The density of LiCuS (half-Heusler) should come to 4.647 g/cm³ (tolerance 0.030 g/cm³). The pressure is varied, and each setting is calculated with PBEsol in VASP 6.6.1. We can set up runs at 0, 4, 8 and 12 GPa and at no other setting.

Starting at 0 GPa, the calculation gives 4.132 g/cm³. Current value too low. As pressure raises the density, 8 GPa is the setting to try now. It gives 4.501 g/cm³.

The last two runs, joined by a straight line, put the target near 11.2 GPa. Next is 12 GPa, the nearest available, with 4.653 g/cm³. This meets the target of 4.647 g/cm³. Search ends.